# Tuning the lattice parameter c of Mn3CdTe4 (P-3m1) by pressure

The question is at which pressure the lattice parameter c of Mn3CdTe4 (P-3m1) reaches 12.6891 Å, within 0.0700 Å. We answer it with MACE-MPA-0 calculations in MACE 0.3.16. Keep in mind that the calculations are available at 0, 1.5, 3, 4.5 and 6 GPa and at no other settings.

Starting at 1.5 GPa, we obtain 13.1464 Å. At this point the result is too high. It is known that pressure usually shortens the lattice parameters. Following that, the next run uses 3 GPa, and the value there is 12.7059 Å. This falls inside the tolerance, so no further runs are needed. In total the search took two runs.